### Search over pressure for a given Fermi velocity of Cu2AgSn (F-43m)

For Cu2AgSn (F-43m), the Fermi velocity depends on the pressure. Runs with r2SCAN+rVV10 in VASP find the pressure that gives 14.0 ×10⁵ m/s, within 0.1 ×10⁵ m/s. The crystal structures were relaxed beforehand with PBEsol, a different method. The available settings are 0, 4, 8 and 16 GPa. No other setting can be run.

Run 1 is at 0 GPa. It gives 13.1 ×10⁵ m/s. The first run used a setting at one end of the range. Its value was too low. Only settings on one side remain. The next run uses 4 GPa. It gives 13.4 ×10⁵ m/s.

The last step went the right way, but not far enough. The next run is at 8 GPa. It gives 13.6 ×10⁵ m/s. The last two runs define a straight line. It meets the target near 16.0 GPa. The closest setting is 16 GPa, which gives 14.0 ×10⁵ m/s. This is within the tolerance. The search ends.